This section searches 13 crystals that contain gallium for one whose effective electron mass is 0.317 mₑ, within 0.010 mₑ. Each candidate is calculated in turn with optB86b-vdW in VASP.

The table below collects the minimum direct gap of the candidates, as found in earlier calculations.

| candidate | structure | minimum direct gap (eV) |
|---|---|---|
| AlGa2N3 | I-4m2 | 2.380 |
| GaAlN2 | P3m1 | 2.813 |
| Ga3In3WO12 | R3 | 2.279 |
| GaAlN2 | R-3m | 2.742 |
| GaBPN | P-6m2 | 0.881 |
| GaBSbAs | R3m | 0.741 |
| Y2Sc5GaN8 | C222 | 0.353 |
| Ga4TeSeS2 | P3m1 | 0.311 |
| Ga2TeSe | R3m | 0.382 |
| GaInN2 | R-3m | 0.538 |
| MgScGaO4 | R3m | 3.263 |
| ScGaN2 | R-3m | 2.781 |
| GaInS2 | P-6m2 | 1.004 |

In earlier results for crystals that contain gallium, a larger effective electron mass is mostly found together with a larger minimum direct gap. This helps in picking the next candidate.

Starting with Ga3In3WO12, the calculation gives 0.267 mₑ. This is below the target, and ScGaN2 is chosen next for its larger minimum direct gap of 2.781 eV. It yields 0.514 mₑ. A straight line through the last two results puts the target at a minimum direct gap of about 2.381 eV. Of the candidates left, AlGa2N3 comes nearest (2.380 eV), and it gives 0.212 mₑ. According to a straight line through the last two results, a minimum direct gap of about 2.519 eV should meet the target. The closest of the remaining crystals is GaAlN2 (R-3m), with 2.742 eV, which gives 0.322 mₑ. This crystal is the one that was looked for, and the search ends after four runs.